At which biaxial strain in the (001) plane does the mean nearest-neighbour distance of MgTi2O5 (Cmcm) reach 1.9050 Å, within 0.0008 Å? We answer this with calculations using PBE in VASP 6.6.1. Runs are available at 0, +0.5, +1 and +1.5 % and at no other settings.

Our starting point is 0 %, which gives 1.9000 Å. It helps to recall that stretching a crystal usually moves its atoms apart. With the value too low, this points us toward +0.5 %, which gives 1.9054 Å.

We are now close enough to the target of 1.9050 Å, and the search is complete after two runs. If we interpolate between our runs, the setting that gives exactly 1.9050 Å is about +0.463 %.